Runs with PBEsol in VASP 6.6.1 are used to find the biaxial strain in the (100) plane that brings the density of BaSrTi2O6 (Pm) to 5.51 g/cm³, within 0.01 g/cm³. Calculations are available only at 0, +0.8, +1.6 and +2.4 %.

The first run, at 0 %, gives 5.62 g/cm³. So far the result is too high, and stretching a crystal usually lowers its density. The search therefore continues with +1.6 %, giving 5.53 g/cm³. The last step went the right way but not far enough, so the next run is at +2.4 %. It gives 5.47 g/cm³. The search ends without a match. Settings +1.6 % and +2.4 % are neighbours whose results enclose 5.51 g/cm³, yet both miss the tolerance. The best available is +1.6 % (5.53 g/cm³), and interpolating between the two gives about +1.87 %.